Which share of As replaced by P puts the Young's modulus of GaAlAs2 (P-4m2) at 130 GPa, within 1 GPa? Calculations with r2SCAN in the unnamed plane-wave code settle it. Runs are only available at 0, 25, 50, 75 and 100 %.

Starting at 50 %: 125 GPa. That is too low, and one run doesn't tell which way to go, so I tried 100 %: 136 GPa.

The last two runs, joined by a straight line, put the target near 73 %. The closest available, 75 %, gives 130 GPa. That meets the target of 130 GPa within the tolerance, so no further runs are needed.